Determination of the biaxial strain in the (100) plane at which Al8Co3Ir5 (Amm2) attains a target mean nearest-neighbour distance

It was to be determined at which biaxial strain in the (100) plane the mean nearest-neighbour distance of Al8Co3Ir5 (Amm2) comes to 2.506 Å within 0.001 Å. Calculations were performed with VASP at the LDA level. No runs can be carried out except at -1, 0, +1 and +2 %.

A first calculation was made at 0 %, yielding 2.497 Å. So far the result is too low. It is known that stretching a crystal usually moves its atoms apart. Accordingly, +2 % is chosen as the next setting, and 2.517 Å is obtained. A straight line through the last two runs reaches the target at about +0.9 %. The nearest available setting, +1 %, was used next and gave 2.506 Å. The target of 2.506 Å is thus met within the tolerance, and the search is ended after three runs.

A record of the runs, in the order in which they were made, is given below.

```
strain (%),mean nearest-neighbour distance (Å)
0,2.497
2,2.517
1,2.506
```